This entry determines, by PBE+D3 calculations in SIESTA, the biaxial strain in the (001) plane at which Zn6Cd2Te2SeS5 (Cmm2) attains a band gap of 0.992 eV within 0.005 eV. The structures used here had been relaxed beforehand with PBE, not with the method of the calculations themselves. The available settings are limited to -1, 0, +1 and +2 %. No other settings can be run.

Beginning with 0 %, I get 1.030 eV. Too high. To find the direction I need a second point, and at +2 % I obtain 1.092 eV. A straight line through the last two runs reaches the target at about −1.2 %. The nearest setting available is −1 %, which gives 0.992 eV. The result falls inside the tolerance, and I stop the search at this point.